Search over biaxial strain in the (001) plane for AlB2N3 (I-4m2). Goal: mean nearest-neighbour distance = 1.639 Å within 0.001 Å. Runs: PBEsol, VASP 6.6.1. Runs are available only at -1.6, -0.8, 0, +0.8 and +1.6 %.

Start at 0 %. Result: 1.645 Å. -0.8 % was chosen next because stretching a crystal usually moves its atoms apart and the value so far is too high. It gives 1.639 Å. This is within the tolerance around the target of 1.639 Å, so the search ends here after two runs.